Among 12 crystals of space group R3m, we look for one with a minimum optical phonon frequency of 21.4 cm⁻¹, to within 3.0 cm⁻¹. Each candidate is calculated in turn, with PBEsol in VASP.

We start from known values. Earlier calculations give the following bulk moduli:

| candidate | bulk modulus (GPa) |
|---|---|
| In4SbP3 | 57.92 |
| MgCd3Se2S2 | 55.16 |
| Mg2Cd2HgS5 | 59.79 |
| TlNO3 | 17.38 |
| In4AsP2N | 70.87 |
| MgZn2BeS4 | 75.23 |
| MgGeN2 | 139.49 |
| MnInBr3 | 27.86 |
| SrZrO2 | 75.65 |
| AlInAs2 | 63.01 |
| Si3Sn | 73.81 |
| Ga2In3Sb2As3 | 52.67 |

Earlier results give a guide for crystals of space group R3m: when the bulk modulus is higher, the minimum optical phonon frequency is mostly higher as well. Our first calculation, for In4AsP2N, gives 35.8 cm⁻¹. Too high, so we move to a lower bulk modulus and try Mg2Cd2HgS5 (59.79 GPa), which gives 24.0 cm⁻¹. Close enough to 21.4 cm⁻¹. This crystal is the one we were after.